### Adjusting the biaxial strain in the (001) plane to set the volume per atom of Sc2BC2 (I4/mmm)

For Sc2BC2 (I4/mmm), we searched for the biaxial strain in the (001) plane yielding a volume per atom of 11.405 Å³ within 0.020 Å³, with each run calculated at the PBEsol level in VASP. Runs can be carried out only at -0.75, 0, +0.75 and +1.5 %, with no intermediate settings.

We began at 0 %, which yields 11.565 Å³.

So far the value is too high. It is known that stretching a crystal usually gives it more volume, and the search therefore continues with −0.75 %, for which we obtain 11.407 Å³.

With this result inside the tolerance, the search stops, having taken two runs in total.